# A wanted Young's modulus among crystals of space group P-62m

Which of these 12 crystals of space group P-62m has a Young's modulus of 71.86 GPa, within 4.00 GPa? I calculate the Young's modulus one candidate at a time, with SevenNet-l3i5 in SevenNet.

From previous calculations, the candidates have the following mean nearest-neighbour distances:

```
candidate    mean nearest-neighbour distance (Å)
YGaSi                                     2.6516
Ta5VN6                                    2.0531
Zr3Al3PdIr2                               2.6968
FeRhGe                                    2.5119
Zr6NiGe2                                  2.7726
NiPdGe                                    2.4573
ZrCoP                                     2.4664
ZrNiP                                     2.4676
ZrZnP                                     2.6115
Na2OsSe4                                  2.6448
Sc3TiO6                                   1.9731
Zr3Al3PdRh2                               2.7071
```

Earlier results for crystals of space group P-62m show that those with a larger mean nearest-neighbour distance mostly have a lower Young's modulus. I use this to choose candidates. First candidate: NiPdGe. Result: 89.34 GPa. Too high. Moving to a larger mean nearest-neighbour distance, the next choice is FeRhGe (2.5119 Å), which yields 115.83 GPa. The rule of thumb fails for FeRhGe: its result moved away from the target. The mean nearest-neighbour distance alone is not enough. I continue. Being too high, the result calls for a larger mean nearest-neighbour distance. YGaSi, with 2.6516 Å, gives 27.03 GPa. The last two results, joined by a straight line, point to a mean nearest-neighbour distance of about 2.5811 Å. I pick ZrZnP, at 2.6115 Å, and get 71.67 GPa. So this is the one, and I stop here.